The question is at which number of layers the electron affinity of MoS2 (P6_3/mmc) reaches 4.41 eV, within 0.01 eV. We answer it with LDA calculations in PySCF 2.15.1. Structure relaxation was done first, with rev-vdW-DF2, and the values here build on those structures. Only 1, 2, 3 and 4 layers are possible settings for a run here.

Run one, at 3 layers: 4.56 eV. This is above the target, and one run is not enough to know which way to move. At 1 layer the result is 4.42 eV. That is inside the tolerance. No further runs are needed.